At which biaxial strain in the (10-10) plane does the volume per atom of SiGe (P-6m2) come to 20.226 Å³, within 0.050 Å³? Calculations with Tersoff in LAMMPS 22 Jul 2025 answer this. Runs are available only at the following settings: -3.6, -2.4, -1.2 and 0 %.

The search starts at −2.4 %, which gives 20.554 Å³. Value so far: too high. Known behaviour: stretching a crystal usually gives it more volume. Next setting: −3.6 %, result 20.202 Å³. This is within tolerance of the target, and the search ends.